At which biaxial strain in the (0001) plane does the density of MgGeN2 (R3m) reach 4.365 g/cm³, within 0.010 g/cm³? Calculations with PBEsol in GPAW should answer this. The available settings are -1.5, -0.75, 0, +0.75 and +1.5 %, and no others.

A first run at 0 % comes out at 4.312 g/cm³.

The value so far is too low. Since stretching a crystal usually lowers its density, the next setting to try is −0.75 %. It gives 4.364 g/cm³.

That is within the tolerance, so the search stops here.